At what biaxial strain in the (10-10) plane is the in-plane stress of Ge3N4 (P31c) equal to -7.015 GPa, within 0.700 GPa? PBEsol calculations in the unnamed code give the answer. The search is limited to -2, -1, +1 and +2 %, as runs at other settings are not possible.

At +2 % the result is 6.361 GPa. So far the result is too high. Because more stretching needs more tensile stress, the search moves to -1 %, which gives -3.365 GPa. A linear estimate from the last two runs puts the target near -2.1 %. The closest setting, -2 %, gives -6.827 GPa. The result lies within the tolerance, so no further run is needed.